For TiO2 (rutile), the biaxial strain in the (001) plane is varied until the density equals 4.014 g/cm³ within 0.006 g/cm³. Each run is a MACE-MPA-0 calculation in MACE 0.3.16. Only the settings 0, +0.75, +1.5 and +2.25 % can be run.

At +1.5 %, the first result is 4.053 g/cm³. Stretching a crystal usually lowers its density. With the value too high, this points to +2.25 % as the next setting. Result: 4.010 g/cm³. The target of 4.014 g/cm³ is met within tolerance, and the search stops here. By interpolation between the runs, exactly 4.014 g/cm³ corresponds to about +2.180 %.